To find the pressure at which K2Hg2BiSb (P-6m2) attains a volume per atom of 31.45 Å³, within 0.30 Å³, we performed a series of PBEsol calculations with VASP. Since runs are possible only at 0, 1, 2 and 3 GPa, the answer is restricted to these values.

We began at 0 GPa, where the calculation yields 35.16 Å³. It is known that pressure lowers the volume per atom. As the current result was too high, this pointed to 1 GPa as the next setting, and the run there gave 33.17 Å³. From a linear estimate through the previous two runs, the target should lie at about 1.9 GPa. The closest setting that can be used is 2 GPa, and it gives 31.52 Å³. This is close enough to the target of 31.45 Å³ to fall within the tolerance, which ended the search.